### Finding a crystal with a chosen mean nearest-neighbour distance among crystals of space group P2 that contain silicon

Task: among 12 crystals of space group P2 that contain silicon, find one with a mean nearest-neighbour distance of 2.54 Å, within 0.04 Å. I compute one candidate at a time, using MACE-MPA-0 in MACE.

The table gives the known mean atomic mass of every candidate.

| candidate | mean atomic mass (u) |
|---|---|
| TiTaVSi6 | 50 |
| SiSnPbO6 | 50 |
| HfSiO4 | 45 |
| HfTiTaSi6 | 64 |
| HfTaNbSi6 | 69 |
| HfSiGeSe6 | 84 |
| SiGeCO6 | 23 |
| ZrHfMoSi6 | 59 |
| ZrHf2SiO8 | 50 |
| HfSiGeO6 | 42 |
| HfSiGeS6 | 52 |
| TaNbSi4 | 64 |

Among crystals of space group P2 that contain silicon, a higher mean atomic mass has mostly gone with a larger mean nearest-neighbour distance in earlier results. This guides my choice.

I start with HfSiGeS6. Its mean nearest-neighbour distance comes out at 2.20 Å.

Too low a result was obtained, and the next candidate, HfTiTaSi6, was picked for its higher mean atomic mass of 64 u. Its result is 2.57 Å.

This is the crystal I was looking for.